Calculations (MACE-MPA-0, MACE) are used to find at which biaxial strain in the (100) plane the mean nearest-neighbour distance of GaInO3 (Cm) equals 1.9873 Å, to within 0.0010 Å. Runs are possible only at the following settings: -3, -1.5, 0, +1.5 and +3 %.

A first run at 0 % gives 1.9750 Å.
Because stretching a crystal usually moves its atoms apart, and the value obtained so far is too low, the search was moved to +3 %. This run gave 1.9870 Å.
This is within the tolerance, and the search ends.